Which of 11 films with (101) faces that contain copper has a work function of 4.34 eV, within 0.09 eV? We calculate the work function with r2SCAN in the unnamed code, one candidate at a time. The table lists the mean nearest-neighbour distance of every candidate, taken from earlier calculations.

```
candidate        crystal structure                    film  mean nearest-neighbour distance (Å)
Th4CuAg(101)                     –  9 Å, Ag at the surface                               2.9593
Ba2LuCu3O6(101)             P4/mmm                   3.6 Å                               1.9949
Th4ZnCu(101)                     –  9 Å, Zn at the surface                               2.9754
CuO(101)                  P4_2/mmc                   5.1 Å                               1.8354
Th4CuAu(101)                     –  9 Å, Au at the surface                               2.9686
Al3CuRu2(101)               P4/mmm                  11.4 Å                               2.4975
Cu2PS4(101)                  I-42m                  13.8 Å                               2.1048
Sc3AlCu2(101)               P4/mmm                   6.1 Å                               2.6686
Th2Cu(101)                       –  9 Å, Cu at the surface                               2.8907
Cu2Ag3(101)                 P4/nmm                   8.4 Å                               2.6325
Ba2YCu3O6(101)              P4/mmm                   7.4 Å                               2.0041
```

Earlier results on films with (101) faces that contain copper guide the selection. Where the mean nearest-neighbour distance is larger, the work function is mostly smaller.

For Sc3AlCu2(101), the first candidate, the calculation gives 3.67 eV.

The result falls short of the target. We move to a smaller mean nearest-neighbour distance and pick Al3CuRu2(101) (2.4975 Å), which gives 3.90 eV.

The linear estimate from the last two results is a mean nearest-neighbour distance of about 2.1702 Å. The nearest remaining candidate is Cu2PS4(101), at 2.1048 Å, which gives 5.88 eV.

No candidate is left to try in the range that matters. The rule guiding the search, together with the results so far, puts the mean nearest-neighbour distance of the wanted crystal between 2.1048 Å and 2.4975 Å. The closest value so far is 3.90 eV, for Al3CuRu2(101). The search ends here.